### Finding a target shear modulus among crystals with the rock-salt structure

A shear modulus of 8.98 GPa, within 2.00 GPa, is looked for among 9 crystals with the rock-salt structure. Candidates are calculated singly with PBE in VASP 6.6.1.

From earlier calculations, the following values of mean nearest-neighbour distance are available for the candidates:

| candidate | mean nearest-neighbour distance (Å) |
|---|---|
| LiCl | 2.5718 |
| LaS | 2.9390 |
| LiF | 2.0296 |
| LiI | 3.0086 |
| TiAs | 2.5953 |
| SnO | 2.5592 |
| LiBr | 2.7541 |
| InAu | 2.8779 |
| CsF | 3.0584 |

Earlier results for crystals with the rock-salt structure show that those with a larger mean nearest-neighbour distance mostly have a lower shear modulus. This was used to guide the choice of candidates.

1. A first calculation for TiAs yields 61.22 GPa.
2. The value lies above the target, and a candidate with a larger mean nearest-neighbour distance is taken: CsF (3.0584 Å), which gives 9.80 GPa.

With this, the sought crystal is found, and no further candidates were calculated.